### Screening crystals of three elements by maximum zone-centre phonon frequency without LO shift

Here we search among 13 crystals of three elements for one with a maximum zone-centre phonon frequency without LO shift of 260.4 cm⁻¹, within 20.0 cm⁻¹. Each candidate is calculated in turn with PET-MAD-S 1.6 in UPET.

Each candidate comes with a known mean atomic mass, as listed below.

| candidate | mean atomic mass (u) |
|---|---|
| HgPb3Se4 (R-3m) | 142.26 |
| CuPd2Sn (P2_1/m) | 98.77 |
| Nb2PbO6 (P-31m) | 54.33 |
| BaLu2Hf (P-6m2) | 166.44 |
| ZrTiN2 (P4/mmm) | 41.78 |
| Y2Cl3F3 (P-6m2) | 42.64 |
| Al4SbAs3 (P-43m) | 56.81 |
| MoSiAs (P4/nmm) | 66.32 |
| HfTiSe4 (Pc) | 90.37 |
| NaAsTe2 (P4/mbm) | 88.28 |
| B2PN (P3m1) | 16.65 |
| YNbC2 (R-3m) | 51.46 |
| SnPb4Se5 (I4/mmm) | 134.24 |

Earlier results for crystals of three elements show that those with a higher mean atomic mass mostly have a lower maximum zone-centre phonon frequency without LO shift, and we use this to guide the choice. CuPd2Sn goes first, with a maximum zone-centre phonon frequency without LO shift of 207.0 cm⁻¹. Since this falls short, the next candidate should have a lower mean atomic mass. We take HfTiSe4, with 90.37 u, and get 259.7 cm⁻¹. This crystal meets the target of 260.4 cm⁻¹ within the tolerance, which ends the search after two runs.